Using Quantum ESPRESSO and PBEsol, we look for the pressure at which the calculated density of HfNb2N3 (P-3m1) equals 10.527 g/cm³, allowing a deviation of 0.010 g/cm³. The set of possible settings is fixed: runs can be made at 0, 2.5, 5 and 7.5 GPa, but not at any other value.

As a starting point we take 0 GPa, and the result is 10.438 g/cm³. Our current result is too low, and we know that pressure raises the density. This tells us which side of the range to search, and the next run, with 5 GPa, gives 10.601 g/cm³. A linear estimate from the last two runs puts the target at roughly 2.7 GPa. The nearest setting available is 2.5 GPa, which gives 10.521 g/cm³. This lies within the tolerance of the target, so the search ends here.